# Setting the volume per atom of InCuSe2 (I-42d) by adjusting the biaxial strain in the (001) plane

Which biaxial strain in the (001) plane brings the volume per atom of InCuSe2 (I-42d) to 24.185 Å³, give or take 0.020 Å³? The calculations below, done with PBEsol in the unnamed code, settle it. As for the grid, it covers -1.5, -0.75, 0, +0.75 and +1.5 % and nothing in between, since no other settings could be run.

A first run at -0.75 % yields 23.945 Å³.
So far the result is too low, and stretching a crystal usually gives it more volume. That points to +0.75 %, and running it gave 24.185 Å³.
That matches 24.185 Å³ within tolerance, so the search is done.